## Finding the biaxial strain in the (001) plane that gives AlN (rock salt) the wanted minimum direct gap

The question addressed here is at which biaxial strain in the (001) plane the minimum direct gap of AlN (rock salt) reaches 7.25 eV, within 0.01 eV, and calculations with ABINIT at the G0W0@LDA level are used to answer it. All crystals were first relaxed at the PBE level, and these structures were then used throughout. Only the settings -3, -2, -1 and 0 % are accessible to the calculations, which restricts the comparison to these points.

A calculation at 0 % provides the starting value of 7.02 eV. A value that is too low at the very end of the range leaves only the settings on one side to be tried, and the search accordingly moved to −2 %, where the result was 7.18 eV. Linear estimation from the two most recent results places the target near −2.9 %. The closest setting on offer is −3 %, where the result is 7.25 eV. As this result falls within the tolerance around the target of 7.25 eV, the search stopped at this point.